Finding a crystal with a given shear modulus among crystals that contain nitrogen

The task: among 10 crystals that contain nitrogen, find one with a shear modulus of 49.75 GPa, give or take 5.00 GPa. Each candidate is calculated separately with MACE-MPA-0, using MACE 0.3.16.

Here is the formation energy of each candidate, taken from earlier calculations.

| candidate | structure | formation energy (eV/atom) |
|---|---|---|
| ZrHf2Nb3N6 | P3m1 | −1.3992 |
| Al2PN | Ima2 | −0.8065 |
| TaNbCN | P-6 | −0.5652 |
| AlGa4N5 | I-4 | −0.7117 |
| Zr3NbWMoN6 | Cm | −0.9453 |
| AlIn4N5 | R3m | −0.1769 |
| ZrHf2C2N | P3m1 | −1.3000 |
| Zr3Hf3C2N2 | R3 | −1.1337 |
| HfTa2CN2 | P-3m1 | −1.2030 |
| Ti3CN2 | Immm | −1.5232 |

Earlier results for crystals that contain nitrogen show that those with a higher formation energy mostly have a lower shear modulus. We use this to guide the choice. Starting with HfTa2CN2, we get 139.07 GPa. That's above the target. Next is TaNbCN, whose formation energy is higher at −0.5652 eV/atom, and it gives 77.46 GPa. The last two results define a straight line that meets the target at a formation energy of around −0.2783 eV/atom. The nearest remaining crystal is AlIn4N5 (−0.1769 eV/atom), which gives 51.74 GPa. The result is close enough, so the search can stop here with this crystal.